This search looks for the thickness of a hydrogen-capped film with (001) faces that brings the ionisation energy of Ge (P4_32_12) to 5.086 eV, with a tolerance of 0.020 eV, using PBE calculations run in SIESTA. The available settings for this search are 3.6, 5.3, 7.1 and 8.9 Å, so the answer has to be taken from these alone.

At 7.1 Å, the starting point, the result is 5.145 eV.

That result is too high. To see which direction lowers it, a second run is made at 8.9 Å, giving 5.094 eV. This lies within the tolerance, which completes the search.